We seek a crystal among 13 crystals that contain germanium with an effective hole mass of 2.35 mₑ, within 0.10 mₑ. The effective hole mass is computed for one candidate at a time. The calculations use PBE in SIESTA. All structures had been relaxed with PBEsol before this step. The table gives the band gap for each candidate. These values come from earlier calculations.

| candidate | structure | band gap (eV) |
|---|---|---|
| ZrGe2SnO8 | Pmm2 | 0.86 |
| ZnCdGe2O6 | R3 | 1.96 |
| HfSi2GeO8 | Pmm2 | 2.67 |
| ZnCdGeSnO6 | R3 | 1.52 |
| LaTaSiGeO8 | I-4m2 | 3.08 |
| ZrNiGe | half-Heusler | 0.75 |
| MgGeSb2 | Pna2_1 | 0.39 |
| HfSi2GeO8 | Pm | 1.84 |
| HfSiGeSnO8 | Imm2 | 1.83 |
| ZrHf3Pt4Ge4 | P-43m | 1.19 |
| HfSiGeSnO8 | C2 | 3.37 |
| BaGeO3 | P6_3/mmc | 3.60 |
| SiGeSn2O8 | Immm | 1.26 |

The choice rests on earlier results for crystals that contain germanium. There, a larger band gap mostly comes with a larger effective hole mass. First candidate: LaTaSiGeO8, with an effective hole mass of 1.24 mₑ. The result lies below the target. So we move to a larger band gap. BaGeO3, with 3.60 eV, gives 2.34 mₑ. That is the crystal we wanted. The search took two runs.